Which of the crystals that contain copper has the required formation energy?

Worked exercise: from a list of 9 crystals that contain copper, identify one with a formation energy of −1.956 eV/atom, give or take 0.080 eV/atom. The calculations use LDA in CP2K and are done one by one. We begin with the mean nearest-neighbour distance of each candidate, known from previous calculations and set out below.

| candidate | structure | mean nearest-neighbour distance (Å) |
|---|---|---|
| LaNi2Cu3 | Cmmm | 2.4945 |
| AlGa2Cu3O6 | C2/m | 1.8679 |
| LaCuO3 | R-3c | 2.0332 |
| CuI2 | P4/mmm | 2.5690 |
| LaCu2 | P6/mmm | 2.6573 |
| InCuBr3 | P2_1/c | 2.5648 |
| Mg2ZnCuO4 | P4/mmm | 2.0947 |
| CdCu2SiTe4 | Aem2 | 2.5487 |
| NiCu | CsCl type | 2.3926 |

Among crystals that contain copper, a larger mean nearest-neighbour distance has mostly gone with a higher formation energy in earlier results, and this guides which candidate to try.

Starting with NiCu, the calculation gives 0.110 eV/atom. Too high, so a smaller mean nearest-neighbour distance is wanted. We take LaCuO3 (2.0332 Å), which yields −2.299 eV/atom. Drawing a straight line through the two most recent results, we expect the target near a mean nearest-neighbour distance of 2.0844 Å. The closest remaining candidate is Mg2ZnCuO4, at 2.0947 Å, which yields −1.996 eV/atom. This crystal is therefore the one we wanted, found after three runs.